# Identifying a crystal with a prescribed band gap among crystals that contain oxygen

Which of 13 crystals that contain oxygen has a band gap of 1.82 eV, within a tolerance of 0.20 eV? To answer this, the band gap of individual candidates is calculated in turn with r2SCAN in the unnamed code. Each candidate is listed below together with its mean atomic mass, which is already known.

| candidate | mean atomic mass (u) |
|---|---|
| MgO (R3m) | 20.15 |
| LiTa2CuO6 (R32) | 52.84 |
| ReW3O12 (Pmm2) | 58.11 |
| KClO3 (R3m) | 24.51 |
| ZnGaIn3CdO8 (R3m) | 51.43 |
| TaNbAg2O6 (R-3) | 58.56 |
| SrLaAgTeO6 (F-43m) | 55.80 |
| SiCO4 (C222_1) | 17.35 |
| HfTiNbWO8 (Pm) | 52.59 |
| LiMn2O4 (spinel) | 25.83 |
| Sr2CaRu3O9 (P4/mmm) | 44.17 |
| Sr2NbGaO6 (Fm-3m) | 43.39 |
| BaCaHfTiO6 (F-43m) | 49.98 |

Among crystals that contain oxygen, a higher mean atomic mass has generally been found to accompany a smaller band gap in earlier results. The selection of candidates is guided accordingly.

As the first candidate, LiTa2CuO6 is calculated, yielding a band gap of 1.07 eV.

Since the result falls short of the target, the next candidate is chosen with a lower mean atomic mass. This is BaCaHfTiO6, with a mean atomic mass of 49.98 u, and its calculation yields 2.98 eV.

A straight line through the last two results places the target at a mean atomic mass of about 51.72 u. Of the remaining candidates, ZnGaIn3CdO8 comes nearest, with 51.43 u, and it gives 1.81 eV.

As this value is within the tolerance of the target, the search is concluded, and this crystal is the one sought.